Picking a crystal by minimum direct gap from crystals of space group P-3m1 that contain bismuth

Aim: find which of 13 crystals of space group P-3m1 that contain bismuth reaches a minimum direct gap of 1.150 eV, give or take 0.090 eV. Method r2SCAN, program GPAW 26.7.0, one crystal at a time.

Known mean atomic mass of each candidate:

```
candidate    mean atomic mass (u)
Bi2O3                       93.19
Ag3Bi2SbS6                  87.97
Ag3Bi2SbSe6                111.43
LaAl2BiO6                   49.78
Bi2SO2                      96.40
ScAl2BiO6                   40.39
YAl2BiO6                    44.78
LaBiO3                      79.18
CaMg2Bi2                   101.33
ScAu2BiO4                   88.98
YBiO3                       69.18
Mg3Bi2                      98.17
CsMo2BiO8                   55.15
```

I go by a trend from earlier results for crystals of space group P-3m1 that contain bismuth: the ones with a higher mean atomic mass mostly have a smaller minimum direct gap. First candidate: LaAl2BiO6. Its minimum direct gap comes out as 2.971 eV. Too high. I switch to a higher mean atomic mass, choosing Bi2O3 at 93.19 u: 1.869 eV. The result is too high. Next is Ag3Bi2SbSe6, with a mean atomic mass of 111.43 u, which is higher. It gives 0.763 eV. Linear estimate: a mean atomic mass of about 105.05 u. Among the remaining crystals CaMg2Bi2 comes closest at 101.33 u. It gives 1.211 eV. This is the crystal I was looking for, and the search ends after four runs.